At which biaxial strain in the (001) plane does the band gap of TiSi2O6 (C2) come to 4.39 eV, within 0.01 eV? Calculations with PBEsol in GPAW are used to answer this. The available settings were limited to -2.4, -1.6, -0.8 and 0 %.

A first run is made at 0 % and gives 4.30 eV. Starting at the edge of the range produced a result that was too low. The search therefore continues on the one remaining side with -1.6 %, for which the calculation gives 4.36 eV.

Linear estimation from the last two runs gives about -2.40 %. At -2.4 %, the closest setting available, the result is 4.39 eV. This is within the tolerance, and the search ends after three runs.